We search 8 crystals of space group R3m that contain sulfur for a formation energy of -0.185 eV/atom, within 0.010 eV/atom, and calculate the formation energy for one candidate at a time with rev-vdW-DF2 in VASP. Each candidate comes with a known mean atomic mass, listed in the table below.

```
candidate   mean atomic mass (u)
GaInS2                      62.2
PbAs2Te2S2                  96.6
Sn4TeS7                     68.9
MnPtTeS                    102.4
Ge3SnSe3S                   75.7
Ge2Bi2Te4S                 122.9
NiPtTeS                    103.4
GeAs2Te2S2                  77.4
```

The choice follows a trend from earlier results. In crystals of space group R3m that contain sulfur, the formation energy is mostly higher when the mean atomic mass is higher.

For the first candidate, PbAs2Te2S2, we obtain -0.031 eV/atom.

To bring the result down, we look for a crystal with a lower mean atomic mass. GeAs2Te2S2, at 77.4 u, gives -0.005 eV/atom.

The result for GeAs2Te2S2 moves away from the target, against the rule of thumb, so the mean atomic mass is not all that counts. We continue the search. With the result above the target, we turn to a lower mean atomic mass. The candidate Sn4TeS7 has a mean atomic mass of 68.9 u and gives -0.192 eV/atom.

The search stops here, after three runs, because this crystal meets the target closely enough.